# Which of the crystals that contain germanium has the wanted minimum direct gap

The target is a minimum direct gap of 3.104 eV, within 0.100 eV. There are 14 crystals that contain germanium to choose from. Candidates are calculated one by one, using HSE06@PBE in GPAW. The structures came from an earlier relaxation. That relaxation used rev-vdW-DF2. No calculation is needed for the mean atomic mass. It is known for every candidate, as listed.

| candidate | mean atomic mass (u) |
|---|---|
| Ge4SeS3 (Pm) | 58.21 |
| GeS (Cmcm) | 52.34 |
| ZrGeTe4 (Cmc2_1) | 112.38 |
| Ge8Te4Se3S (Pm) | 85.03 |
| Ge2BiSbS5 (P3m1) | 70.70 |
| Ge8Te2Se3S3 (Pm) | 73.08 |
| GeSnTeS (R3m) | 87.75 |
| GeF2 (fluorite) | 36.88 |
| GePbO2 (Pc) | 77.96 |
| Ge3Pb5O8 (Cm) | 86.37 |
| GeSnO2 (Pma2) | 55.83 |
| GeSnS4 (P-3m1) | 53.26 |
| ZnGeO2 (Pnma) | 42.50 |
| SrGeS3 (R3m) | 51.29 |

For crystals that contain germanium, earlier results link two properties. When the mean atomic mass is higher, the minimum direct gap is mostly smaller. The search follows this trend.

1. The first calculation is for Ge8Te2Se3S3. It gives a minimum direct gap of 0.666 eV.
2. Too low. The next candidate needs a lower mean atomic mass. That is GeF2, at 36.88 u. Its result is 5.519 eV.
3. Use a straight line through the two latest results. It suggests a mean atomic mass of about 54.89 u. The nearest candidate left is GeSnO2, at 55.83 u. It gives 3.079 eV.

That is close enough to 3.104 eV. So this crystal is the answer. It took three runs.